## Adjusting biaxial strain in the (001) plane to reach a target density in MnSO4 (Cmcm)

For MnSO4 (Cmcm), the question is which biaxial strain in the (001) plane gives a density of 3.430 g/cm³, with a tolerance of 0.006 g/cm³. The runs use PET-OMat-S in UPET. Calculations are available only at -3.6, -2.4, -1.2 and 0 %.

At -1.2 %, the first calculation gives 3.352 g/cm³.

The value found up to this point is too low. Stretching a crystal usually lowers its density, so the search moves to -2.4 %, where the result is 3.393 g/cm³.

The last two runs, joined by a straight line, point to about -3.5 %. The nearest setting on offer is -3.6 %. It gives 3.433 g/cm³.

Since the value is now within the tolerance, no further runs are needed. The search took three runs in all.